We want to find, among 12 crystals of space group P3m1, one with a density of states near the Fermi level of 0.65 states/eV per atom (within 0.01 states/eV per atom). Each candidate is calculated in turn using MS-PBEl in VASP.

As a guide, the mean atomic mass of all candidates is listed here.

```
candidate	mean atomic mass (u)
WMoN2	76.95
V3WSi2C2	52.11
TiTaSi2C4	41.63
NbGaN2	47.66
TiCrSiC3	27.33
NbAlN2	36.98
TiWSiC3	49.30
RuWN2	78.23
TiMoSiC3	34.66
V3Ga2WC2	62.52
NbVN2	42.97
V3Al2WC2	51.83
```

In crystals of space group P3m1, the mean atomic mass and density of states near the Fermi level have tended to move together in earlier results: a higher mean atomic mass mostly means a higher density of states near the Fermi level. That guides the search.

First up is NbAlN2, and its density of states near the Fermi level is 0.45 states/eV per atom. Too low, so the next choice is V3WSi2C2, whose mean atomic mass is higher at 52.11 u. The result is 0.56 states/eV per atom. From a straight line through the two most recent results, the target should sit at a mean atomic mass of about 64.49 u. The best match left is V3Ga2WC2 at 62.52 u, giving 0.56 states/eV per atom. That is too low, so the next candidate should have a higher mean atomic mass: WMoN2, with 76.95 u. It gives 0.65 states/eV per atom. So this is the one, and the search ends after four runs.